Searching among crystals of two elements for a chosen maximum zone-centre phonon frequency without LO shift

Among 11 crystals of two elements, is there one whose maximum zone-centre phonon frequency without LO shift comes to 160.8 cm⁻¹, within 10.0 cm⁻¹? The maximum zone-centre phonon frequency without LO shift of each candidate is worked out in turn, using LDA in CP2K 2026.2.

What we do know beforehand is the mean atomic mass of every candidate, as follows.

```json
[
  {"candidate": "HgS (rock salt)", "mean atomic mass (u)": 116.33},
  {"candidate": "SnS2 (Fd-3m)", "mean atomic mass (u)": 60.94},
  {"candidate": "InSe (P-6m2)", "mean atomic mass (u)": 96.90},
  {"candidate": "MnGa (P4/mmm)", "mean atomic mass (u)": 62.33},
  {"candidate": "ZrCo2 (cubic Laves)", "mean atomic mass (u)": 69.70},
  {"candidate": "Si7Ge (Pmm2)", "mean atomic mass (u)": 33.65},
  {"candidate": "Y2Se3 (R-3m)", "mean atomic mass (u)": 82.95},
  {"candidate": "Si5Sn3 (P-43m)", "mean atomic mass (u)": 62.07},
  {"candidate": "Ge3C (P-4m2)", "mean atomic mass (u)": 57.48},
  {"candidate": "ZrAs (rock salt)", "mean atomic mass (u)": 83.07},
  {"candidate": "In3Te4 (Fd-3m)", "mean atomic mass (u)": 122.12}
]
```

Among crystals of two elements, a higher mean atomic mass has usually gone together with a lower maximum zone-centre phonon frequency without LO shift. That pattern steers the search. The search opens with ZrAs, and the result is 248.3 cm⁻¹. The last result is too high. Going to a higher mean atomic mass means InSe, with 96.90 u, and its result is 231.1 cm⁻¹. That is too high, so the next candidate should have a higher mean atomic mass: HgS, with 116.33 u. It gives 155.5 cm⁻¹. With 155.5 cm⁻¹, HgS hits the target of 160.8 cm⁻¹, after three runs in total.